Candidates: 12 crystals of two elements. Target density: 12.1 g/cm³, within 0.4 g/cm³. Method: r2SCAN in VASP, one candidate at a time. The table below gives the known mean atomic mass of each candidate.

```
candidate,mean atomic mass (u)
TiSi (zinc blende),38
HfC (CsCl type),95
Ca3Ti (Pm-3n),42
GeSn2 (P3m1),103
ZrB3 (I4/mmm),31
SiO2 (P4_32_12),20
Fe2Rh (cubic Laves),72
BAs (zinc blende),43
NbP (zinc blende),62
CdI2 (CdI2 type),122
PtBr (P4/mmm),137
SnSe (P6_3/mmc),99
```

Among crystals of two elements, a higher mean atomic mass mostly goes with a higher density. Earlier results show this. The choice of candidate follows it. The opening candidate, SnSe, yields 4.9 g/cm³. The value lies below the target. A candidate with a higher mean atomic mass is needed. PtBr, at 137 u, gives 12.1 g/cm³. This crystal meets the target of 12.1 g/cm³. The search stops.